The question to be answered is at which biaxial strain in the (001) plane the density of NiCu4PdSn2 (Pmm2) reaches 9.49 g/cm³, within 0.02 g/cm³. It is answered by calculations with MACE-MPA-0 in MACE. Calculations can be carried out at the following settings only: -3, -2, -1 and 0 %.

A starting value of 9.65 g/cm³ is obtained at -3 %. It is known that stretching a crystal usually lowers its density. With the current value too high, the setting is therefore moved to -2 %, and 9.59 g/cm³ is obtained.

Drawing a straight line through the two most recent results places the target at about -0.3 %. The calculation is carried out at 0 %, the setting closest to this, giving 9.44 g/cm³. From a linear estimate based on the last two results, the target should be reached near -0.7 %. The run is therefore made at -1 %, the closest setting available, and 9.52 g/cm³ is obtained. Between -1 % and 0 %, which are neighbours among the available settings, the result passes through 9.49 g/cm³. Neither value is within the tolerance, however. The setting -1 % comes closest, giving 9.52 g/cm³. If a straight line is drawn between the two results, the target is met at about -0.6 %.